### Tuning the volume per atom of WMoO6 (P4/nmm) by biaxial strain in the (001) plane

The task is to find the biaxial strain in the (001) plane at which the volume per atom of WMoO6 (P4/nmm) reaches 14.74 Å³, within 0.01 Å³. This is determined by calculations with SevenNet-l3i5 in SevenNet. Only the settings -1, -0.5, 0, +0.5 and +1 % can be run.

At 0 %, the calculated value is 14.60 Å³. The last value is too low. Because stretching a crystal usually gives it more volume, the search moves to +1 %. The result there is 14.74 Å³. The result is within the tolerance, so no further runs are needed. Total: two runs.